Search among 10 crystals of three elements for a Debye temperature of 260 K, within 10 K. Method: SevenNet-0 in SevenNet 0.13.0, one candidate per run.

The mean atomic mass of each candidate is already known:

| candidate | mean atomic mass (u) |
|---|---|
| Hf2CoCu (P4/mmm) | 119.86 |
| NiSiGe (P4/nmm) | 53.14 |
| HfTiO (P2/c) | 80.79 |
| MnCuTe2 (R-3m) | 93.42 |
| Sc3TiN4 (Pm-3m) | 29.85 |
| ZnCuO2 (P-4m2) | 40.23 |
| MnFe2Ni9 (P-3m1) | 57.91 |
| LiCo2Si (Heusler) | 38.22 |
| Al2NiCu (P3m1) | 44.05 |
| TiTaW2 (Cmm2) | 149.12 |

Among crystals of three elements, a higher mean atomic mass mostly goes with a lower Debye temperature, according to earlier results. The search uses this.

1. The search begins with ZnCuO2, which gives 297 K.
2. Above target. NiSiGe, whose mean atomic mass is higher at 53.14 u, gives 256 K.

This crystal is the one sought. Search complete.